The target is a density of 3.204 g/cm³, within 0.200 g/cm³, among 12 crystals with the zinc-blende structure. The density is obtained for one candidate at a time from MACE-MPA-0+D3(BJ) calculations in MACE.

The following table gives the mean atomic mass of every candidate, which is known in advance.

| candidate | mean atomic mass (u) |
|---|---|
| HgSe | 139.78 |
| SiC | 20.05 |
| GaN | 41.87 |
| ZnSe | 72.18 |
| CdO | 64.20 |
| BeSe | 43.99 |
| GeC | 42.32 |
| CdS | 72.23 |
| HgO | 108.29 |
| ZnTe | 96.49 |
| ZnO | 40.69 |
| MgSe | 51.64 |

Among crystals with the zinc-blende structure, a higher mean atomic mass has mostly gone with a higher density in earlier results, and the search makes use of this. The first crystal calculated is CdS, with the result 4.738 g/cm³. With the value too high, BeSe is chosen next for its lower mean atomic mass of 43.99 u. Its result is 4.255 g/cm³. This is too high, so a crystal with a lower mean atomic mass is taken next: SiC, whose mean atomic mass is 20.05 u. It gives 3.222 g/cm³. This crystal is the one looked for, and no further candidates need to be examined.